**What biaxial strain in the (100) plane brings the density of Zr2TiPtSi4 (Pm) to a target value**

To find the biaxial strain in the (100) plane at which the density of Zr2TiPtSi4 (Pm) comes to 6.85 g/cm³ (within 0.01 g/cm³), I ran r2SCAN calculations in VASP 6.6.1. As for the grid, it covers -1, 0, +1 and +2 % and nothing in between, since no other settings could be run.

The first run, at 0 %, gives 6.92 g/cm³. So far the result is too high, and stretching a crystal usually lowers its density. That points to +1 %, and running it gave 6.85 g/cm³. Close enough: the result is within tolerance, and two runs were needed in total.